## Searching crystals of space group Imm2 for a target mean nearest-neighbour distance

This search targets a mean nearest-neighbour distance of 2.66 Å (within 0.03 Å) among 10 crystals of space group Imm2. I calculate candidates one by one with PBEsol in Quantum ESPRESSO 7.5.

Below, the candidates are listed with their mean atomic mass, which is already known.

| candidate | mean atomic mass (u) |
|---|---|
| SrCaRu2O6 | 43 |
| Al5AsP4 | 33 |
| Zr2HfCN2 | 67 |
| In2BP3 | 56 |
| CaZrAl2O6 | 28 |
| MgZrAl2O6 | 27 |
| ZrHfTi2O8 | 41 |
| In2AuSb3 | 132 |
| TiVMoN3 | 39 |
| NbMo | 94 |

Earlier results for crystals of space group Imm2 show that those with a higher mean atomic mass mostly have a larger mean nearest-neighbour distance. I use this trend to guide the choice of the next candidate.

For the first candidate, In2BP3, the calculation gives 2.17 Å. The value lies below the target, so I select NbMo, with a higher mean atomic mass of 94 u. I find 2.73 Å. The value lies above the target, so I select Zr2HfCN2, with a lower mean atomic mass of 67 u. I find 2.27 Å. I stopped the search once no untried candidate remained with mean atomic mass between 67 u and 94 u, the range implied by my results and by the search rule. In total I made three runs. The closest I came was NbMo's 2.73 Å.